**Finding the strain along [001] under uniaxial stress that gives B4SbAsP2 (Pmm2) a chosen mean nearest-neighbour distance**

We want the strain along [001] under uniaxial stress that brings the mean nearest-neighbour distance of B4SbAsP2 (Pmm2) to 2.006 Å, to within 0.001 Å. Calculations with LDA in GPAW are used to find it. The available settings are -1, 0, +1 and +2 %. Calculations at any other setting cannot be requested.

At +1 %, the first calculation gives 2.013 Å.

The current value is too high. Since stretching a crystal usually moves its atoms apart, the next setting has to lie on the side that corrects this, which is −1 %. It gives 2.006 Å. With that, the target is reached within the tolerance and the workflow stops.